Calculations with PBEsol+U, carried out in VASP 6.6.1 for one candidate after another, are used to find which of 12 crystals of space group I-4 has a lattice parameter a of 5.5871 Å within 0.0400 Å. Already available for all candidates is the mean atomic mass, listed in the following table.

```
candidate    mean atomic mass (u)
AlGaCu2S4                   44.00
Zn2GaPN4                    35.94
Cu2ZnSnSe4                  78.38
MgZnAlCuTe4                 86.33
Mg2SiGeP4                   34.15
AlGaCu2Se4                  67.46
AlGaCu2Te4                  91.77
MgZnSiGeP4                  39.29
MnAlCdAgO4                  45.77
Al2CuAuS4                   55.34
ZnCu2GeTe4                  96.94
Zn2SiGeP4                   44.42
```

Previous results for crystals of space group I-4 indicate that a higher mean atomic mass mostly comes with a larger lattice parameter a. Candidates are chosen with this in mind.

1. Calculated first, Al2CuAuS4 has a lattice parameter a of 5.3984 Å.
2. This is too low, so a crystal with a higher mean atomic mass comes next: AlGaCu2Se4, with 67.46 u. It gives 5.5786 Å.

With this result inside the tolerance, the search among the crystals stops here.